This section determines the share of Ag replaced by Pd at which Ag (fcc) attains a lattice parameter a of 4.1614 Å, with a tolerance of 0.0020 Å. All runs use SevenNet-l3i5 in SevenNet. Calculations can be run only at the settings 0, 3.7, 6.25 and 12.5 %.

The first run, at 6.25 %, gives 4.1517 Å. The first result is too low. A second run at 0 % is needed to see the trend, and it gives 4.1654 Å. The target lies between the results at 0 % and 6.25 %. The next run is therefore at 3.7 %, between the two, and gives 4.1573 Å. The search therefore finds no suitable setting. The target of 4.1614 Å lies between the results of the adjacent settings 0 % and 3.7 %. Both lie outside the tolerance. The closer one is 0 %, which yields 4.1654 Å. Interpolating linearly between the two gives about 1.8 %.